**Crystals that contain aluminium screened for Young's modulus**

Goal: find, among 10 crystals that contain aluminium, a crystal whose Young's modulus is within 4 GPa of 59 GPa. The Young's modulus of each candidate is calculated separately with PET-MAD-S 1.6 in UPET.

The table below lists the mean nearest-neighbour distance of every candidate, taken from earlier calculations.

| candidate | mean nearest-neighbour distance (Å) |
|---|---|
| AlGa2As2P (I-4m2) | 2.415 |
| LiZnAlF6 (P312) | 1.855 |
| Al2Ga4SbP2N3 (Pm) | 2.070 |
| Al2CuIr (P4/mmm) | 2.580 |
| Al2InAs3 (P3m1) | 2.482 |
| AlGa3Sb2As2 (Amm2) | 2.529 |
| AlGaPN (Pmm2) | 2.066 |
| AlGaInAs3 (Imm2) | 2.494 |
| AlInBiP (R3m) | 2.596 |
| Al2Ga2InAs5 (Imm2) | 2.479 |

Within crystals that contain aluminium, earlier results link a larger mean nearest-neighbour distance to a lower Young's modulus in most cases. Candidates are chosen with this in mind. Candidate 1, Al2InAs3, yields 86 GPa. Too high. Next is AlInBiP, whose mean nearest-neighbour distance is larger at 2.596 Å. Result: 59 GPa. This crystal fits the requirement within the tolerance, which completes the search after two runs.